Sought is a crystal among 13 crystals of space group P6_3mc that contain nitrogen whose effective hole mass lies within 0.05 mₑ of 0.33 mₑ. Calculations use PBEsol in VASP 6.6.1, one candidate after another. For each candidate, earlier calculations provide the band gap:

```
candidate  band gap (eV)
In2BN3              0.38
Ga5C3N              0.32
CuSeCN              1.82
LiCSN               4.16
B4P3N               0.64
LiRuN               0.30
CuCSN               1.89
AlGa2N3             2.48
Al5C3N              0.73
CuTeCN              1.39
AuCSN               0.98
Sc2BN3              2.21
Al2BN3              4.23
```

Since earlier results for crystals of space group P6_3mc that contain nitrogen mostly pair a larger band gap with a larger effective hole mass, this trend directs the search.

1. The search begins with Al2BN3, which gives 0.79 mₑ.
2. Too high. Next is AlGa2N3, chosen for its smaller band gap of 2.48 eV, and it gives 0.57 mₑ.
3. By a linear estimate from the last two results, the target lies at a band gap near 0.57 eV. Closest among the rest is B4P3N, at 0.64 eV, which gives 0.33 mₑ.

This is the crystal that was looked for, so the search ends here.